Search among 13 crystals with the wurtzite structure for an elastic constant C12 of 54.6 GPa (tolerance 3.0 GPa). Each candidate run separately, MACE-MPA-0+D3(BJ) in MACE.

Candidates with their formation energy, as calculated before:

```json
[
  {"candidate": "InN", "formation energy (eV/atom)": -0.05},
  {"candidate": "InSb", "formation energy (eV/atom)": -0.04},
  {"candidate": "GaSb", "formation energy (eV/atom)": -0.12},
  {"candidate": "CdTe", "formation energy (eV/atom)": -0.36},
  {"candidate": "ZnO", "formation energy (eV/atom)": -1.57},
  {"candidate": "GaN", "formation energy (eV/atom)": -0.64},
  {"candidate": "AgI", "formation energy (eV/atom)": -0.42},
  {"candidate": "InP", "formation energy (eV/atom)": -0.17},
  {"candidate": "CdS", "formation energy (eV/atom)": -0.68},
  {"candidate": "ZnSe", "formation energy (eV/atom)": -0.69},
  {"candidate": "ZnS", "formation energy (eV/atom)": -0.87},
  {"candidate": "CdO", "formation energy (eV/atom)": -1.15},
  {"candidate": "ZnTe", "formation energy (eV/atom)": -0.38}
]
```

For crystals with the wurtzite structure, earlier results give a trend: where the formation energy is higher, the elastic constant C12 is mostly lower. The choice of candidates follows this.

The first candidate, CdO, gives 99.8 GPa.

Too high, so the search moves to a higher formation energy. AgI, with -0.42 eV/atom, gives 27.8 GPa.

From the last two results, linearly, target at formation energy ≈ -0.69 eV/atom. ZnSe comes closest with -0.69 eV/atom and gives 54.5 GPa.

This crystal fits. No further candidates checked.